**Minimum direct gap of GeBi2Te4 (single layer) as a function of biaxial strain in its plane**

At what biaxial strain in its plane does the minimum direct gap of GeBi2Te4 (single layer) reach 0.70 eV, within 0.01 eV? Calculations with PBE in FLEUR MaX-R8.1 answer this. All structures come from an earlier relaxation with PBEsol. We may pick from -0.5, 0, +0.5 and +1 %. No other setting can be run.

At +0.5 %, the first run gives 0.67 eV. Too low, then. With one run, the direction is not yet clear. We try +1 % next and get 0.63 eV. The linear estimate from the last two runs is +0.13 %. Nearest to that is 0 %, which gives 0.70 eV. It meets the tolerance. In total the search took three runs.